We searched for the biaxial strain in the (0001) plane that brought the band gap of PbSbAsO6 (P312) to 2.99 eV, within 0.03 eV, using HSE06@PBE calculations performed with GPAW. Before the properties were calculated, each structure had been relaxed at the PBE level. The grid of settings comprised -1, 0, +1 and +2 % only.

The first run, at 0 %, gave 3.10 eV.

The result exceeded the target. With only one point available, the direction of change was unknown, and a further run at +2 % gave 2.79 eV.

The straight line through the previous two runs crossed the target at about +0.7 %. At +1 %, the setting nearest to this, the value was 2.99 eV.

With this result inside the tolerance, the search ended.